A target band gap among crystals that contain tellurium

The question is which of 14 crystals that contain tellurium has a band gap of 0.8 eV to within 0.1 eV. The band gap is obtained candidate by candidate from mTASK calculations in VASP. The geometries were taken from an earlier relaxation with r2SCAN, a method different from the one used here. The table below gives the mean atomic mass of each candidate, which is already known.

| candidate | structure | mean atomic mass (u) |
|---|---|---|
| ZnTe | zinc blende | 96.5 |
| IrSbTe | P2_13 | 147.2 |
| ZnCd2Te3 | P3m1 | 112.2 |
| In2CuAgTe4 | I-4 | 113.9 |
| HgCdTe2 | Pmc2_1 | 142.1 |
| MgTe | wurtzite | 76.0 |
| MgCdTe2 | Pmc2_1 | 98.0 |
| TeO3 | R-3c | 43.9 |
| In2TeS | Pmn2_1 | 97.3 |
| Hg3TeSeS | Imm2 | 140.1 |
| Tl2CuAgTe4 | I-4 | 136.3 |
| Ga2TeSeS | Cc | 75.6 |
| CaTe | NiAs type | 83.8 |
| ZnTe | NiAs type | 96.5 |

Among crystals that contain tellurium, a higher mean atomic mass has mostly gone together with a smaller band gap in earlier results. This trend, which we apply only within crystals that contain tellurium, guides our choice. Beginning with Hg3TeSeS, we find a band gap of 0.0 eV. That is too low, so the next candidate should have a lower mean atomic mass: In2CuAgTe4, with 113.9 u, which gives 0.8 eV. This is the crystal we were looking for, so the search ends here after two runs.